Here I looked for the biaxial strain in the (001) plane that gives AlGaInN3 (Cm) a band gap of 2.16 eV, allowing a deviation of 0.01 eV. All runs used HSE06@PBE in GPAW 26.7.0. The crystal structures themselves had been relaxed beforehand with a different method, PBEsol. Since the calculations can only be done at -1.5, 0, +1.5 and +3 %, the question really comes down to which of these settings gets closest.

I started at 0 %, which gives 2.35 eV. This is above the target. With only one point it is not clear in which direction to move, so I tried +3 % next, which gives 2.16 eV. Since this is within the tolerance, the search is finished, with two runs in total.